Which of 14 crystals that contain tantalum has a density of 17.41 g/cm³, within 0.50 g/cm³? The density is calculated with r2SCAN in the unnamed code, one candidate at a time.

The mean atomic mass of each candidate is already known and is listed below.

```
candidate    structure  mean atomic mass (u)
TaNb4C2N3        P-6m2                    62
Ta3NiSi4            Pm                    89
HfTa3Si4          Pmmm                   104
Ta2Nb3N5          R-3m                    71
TaWMo2N4          Amm2                    77
Y2TaNbO8            C2                    48
TaV             P4/mmm                   116
TaVSe5            I4mm                    90
TaNb3P2N2           Pm                    69
Ta3Ir            Pm-3n                   184
TaVN2               Cm                    65
TaW7              Cmmm                   183
Ta2Pt3Ir3B2       P4mm                   155
Ti3TaSi8          C222                    46
```

For crystals that contain tantalum, earlier results indicate that the density is mostly higher where the mean atomic mass is higher. This serves as a guide. For the first candidate, TaVSe5, the calculated density is 4.04 g/cm³. To raise the value, a candidate with a higher mean atomic mass is taken: Ta3Ir, at 184 u. The result is 17.98 g/cm³. A linear estimate places the target at a mean atomic mass of about 180 u. Among those not yet calculated, TaW7 comes closest with 183 u. It yields 18.91 g/cm³. Contrary to the expected tendency, TaW7 lies further from the target than before. The mean atomic mass alone does not decide the outcome, and the search goes on. Since the value is too high, the search moves to a lower mean atomic mass. Ta2Pt3Ir3B2, with 155 u, gives 17.29 g/cm³. This is the crystal sought. The search ends after four runs.